At which biaxial strain in its plane does the minimum direct gap of MoSeS (single layer) come to 2.492 eV, within 0.030 eV? We answer this with calculations using GLLB-SC in GPAW. Before these calculations, the structures were relaxed with a different method, PBEsol. Calculations were possible only at -2, -1, 0, +1 and +2 %.

The first run, at +2 %, gives 1.977 eV.

With the first run at an extreme setting and its value too low, every remaining setting lies on one side of it. Of these, we take +1 % next, and it gives 2.170 eV.

A straight line through the last two runs reaches the target at about -0.7 %. The nearest available setting is -1 %, which gives 2.512 eV.

That is close enough to the target of 2.492 eV, and the search stops after three runs.